Target volume per atom of CdTe (zinc blende): scan over share of Te replaced by Se

Calculations with PET-OMAD-S in UPET 0.3.1 were used to find the share of Te replaced by Se giving CdTe (zinc blende) a volume per atom of 29.534 Å³, within 0.300 Å³. Runs were possible only at the following settings: 0, 25, 50, 75 and 100 %.

A first run at 25 % gave 32.671 Å³. The value was too high. With only one run, the direction was unknown, so a second run followed at 50 %, giving 31.103 Å³. From the last two runs, a linear estimate pointed to about 75 %. At 75 %, the nearest setting available, the result was 29.603 Å³. This was within the tolerance, and the search ended after three runs.